### Screening of crystals that contain gallium for a given mean nearest-neighbour distance

Target: mean nearest-neighbour distance of 2.7056 Å (tolerance 0.0300 Å). Candidates: 14 crystals that contain gallium. Method: MACE-MPA-0, MACE 0.3.16, one candidate per run. Each candidate is listed with its known mean atomic mass.

| candidate | structure | mean atomic mass (u) |
|---|---|---|
| La2GaInO6 | R3 | 55.84 |
| Ga5Sb4As | I-4m2 | 91.06 |
| MnGaPt2 | Heusler | 128.71 |
| GaIn2Sb2As | Imm2 | 102.97 |
| Al3Ga2As3P2 | Cm | 50.71 |
| La2ScGaO6 | P4/mmm | 48.85 |
| GaAg3Au3Sb | R3m | 138.25 |
| Ga4InP5 | R3m | 54.86 |
| GaCuSiSnO6 | R3 | 37.61 |
| GaCuTe2 | I-42d | 97.12 |
| AlGa4As4P | I-4m2 | 63.65 |
| Ga4As3N | R3m | 64.71 |
| GaB2As3 | Cmc2_1 | 52.68 |
| NaSrGa6 | P4/mmm | 66.12 |

In earlier results for crystals that contain gallium, mean atomic mass and mean nearest-neighbour distance mostly rise together: a higher mean atomic mass means a larger mean nearest-neighbour distance. This informs which candidate is tried.

1. First calculated: Ga4InP5, with a mean nearest-neighbour distance of 2.4004 Å.
2. This is too low, so a crystal with a higher mean atomic mass is next: Ga5Sb4As, with 91.06 u. It gives 2.6355 Å.
3. Linear estimate from the last two results: mean atomic mass ≈ 101.85 u. Nearest remaining candidate: GaIn2Sb2As (102.97 u), result 2.7052 Å.

This crystal is the one that was looked for.